How the biaxial strain in the (100) plane can be chosen to give HfPtS4 (P2/m) a set density

Using r2SCAN+D3(BJ) in the unnamed plane-wave code, we search for the biaxial strain in the (100) plane at which the density of HfPtS4 (P2/m) equals 6.9 g/cm³ to within 0.1 g/cm³. The only settings at which we can run the calculation are -1.5, 0, +1.5 and +3 %.

The first run, at 0 %, gives 6.7 g/cm³. To correct a value that is too low, we use the fact that stretching a crystal usually lowers its density. It points to −1.5 % as the next setting, for which we find 6.9 g/cm³. With 6.9 g/cm³ at −1.5 %, the target of 6.9 g/cm³ is reached, and the search ends after two runs.